### Finding the strain along [0001] under uniaxial stress that gives InN (wurtzite) the mean nearest-neighbour distance we want

Which strain along [0001] under uniaxial stress gives InN (wurtzite) a mean nearest-neighbour distance of 2.1839 Å, to within 0.0007 Å? We find out by calculating with PBE in GPAW 26.7.0. Here the calculations cover -1.5, 0, +1.5 and +3 % and no other settings.

Our first try is at +3 %, and it comes out at 2.1854 Å. Right now we are too high. Here the physics helps: stretching a crystal usually moves its atoms apart. That points us to 0 %, which gives 2.1787 Å.

We now have the target between 0 % and +3 %, so the next run is at +1.5 %. It gives 2.1820 Å. We end up stuck between +1.5 % and +3 %. They are neighbours, and 2.1839 Å lies between their results, yet neither is within the tolerance. +3 % comes closest with 2.1854 Å. A straight line between the two puts the target at roughly +2.3 %.